This study identifies, by calculation, the biaxial strain in the (0001) plane required for the band gap of HfSe2 (CdI2 type) to equal 3.36 eV within 0.01 eV. All runs use M08-SO as implemented in VASP. The calculations employ structures relaxed in advance with r2SCAN+D3(BJ). Runs are available exclusively at -0.75, 0, +0.75 and +1.5 %, and no intermediate settings were examined.

An initial run at +1.5 % yields 3.41 eV.

With the extreme setting yielding an excessive value in the first run, the remaining candidates all lie on a single side. The subsequent calculation at 0 % returns 3.36 eV. The target is reproduced within the tolerance, and the search terminates at this point.